# Which of the crystals of four elements reaches a chosen formation energy

We look among 10 crystals of four elements for one whose formation energy equals -1.664 eV/atom to within 0.100 eV/atom. Each candidate in turn receives an r2SCAN calculation in GPAW.

Before any calculation, we have the mean atomic mass of every candidate, as follows.

<table>
<tr><th>candidate</th><th>structure</th><th>mean atomic mass (u)</th></tr>
<tr><td>Ta2Nb2VN5</td><td>P-6m2</td><td>67</td></tr>
<tr><td>ZnIn4CdO8</td><td>F-43m</td><td>55</td></tr>
<tr><td>TiTaNb2Ir8</td><td>R3m</td><td>163</td></tr>
<tr><td>LaLuAl2O6</td><td>I-42m</td><td>46</td></tr>
<tr><td>Zr3HfSi4S4</td><td>I4mm</td><td>58</td></tr>
<tr><td>Cs2InTlCl6</td><td>P4/mmm</td><td>80</td></tr>
<tr><td>TiTa2NbSi4</td><td>Pmm2</td><td>77</td></tr>
<tr><td>ZrPt3Si2Ge2</td><td>Pm</td><td>110</td></tr>
<tr><td>ZrHf2GeO8</td><td>Cmmm</td><td>54</td></tr>
<tr><td>VMoSi3Ge</td><td>Amm2</td><td>51</td></tr>
</table>

Among crystals of four elements, a higher mean atomic mass mostly goes with a higher formation energy, as earlier results show. The search uses this relation to choose its candidates. The first candidate is LaLuAl2O6, and its formation energy comes out as -3.526 eV/atom. Too low a value calls for a higher mean atomic mass. With 110 u, ZrPt3Si2Ge2 fits, and its calculation yields -0.523 eV/atom. The last two results, joined by a straight line, point to a mean atomic mass of about 86 u. Of the candidates left, Cs2InTlCl6 (80 u) comes closest, and its calculation returns -1.646 eV/atom. Here the result agrees with the target of -1.664 eV/atom, which identifies this crystal as the one sought.